This search looked for the biaxial strain in the (001) plane that gave Na2Se (antifluorite) a volume per atom of 27.94 Å³, within 0.06 Å³. The volume per atom was calculated with SevenNet-0, using SevenNet 0.13.0. We were able to run the calculations at 0, +1, +2 and +3 % and at no other settings.

The first run, at 0 %, gave 27.23 Å³.

At this point the value was too low. From physics, stretching a crystal usually gives it more volume. Following this, +2 % was run next and gave 27.96 Å³.

The result was within the tolerance, and the search ended here after two runs.

Interpolating between the runs, exactly 27.94 Å³ would have been reached at about +1.95 %.